Finding the biaxial strain in the (001) plane that gives Ta2NbSi6 (C222) the volume per atom we want

Which biaxial strain in the (001) plane gives Ta2NbSi6 (C222) a volume per atom of 14.486 Å³, to within 0.050 Å³? We find out by calculating with CHGNet 0.3.0 in the chgnet package. The settings we can actually compute are -3, -1.5, 0, +1.5 and +3 %, and that is the full list.

The first run, at 0 %, gives 14.714 Å³. Right now we are too high. Here the physics helps: stretching a crystal usually gives it more volume. That points us to -1.5 %, which gives 14.486 Å³. Close enough: the result sits within the tolerance, so the search ends here.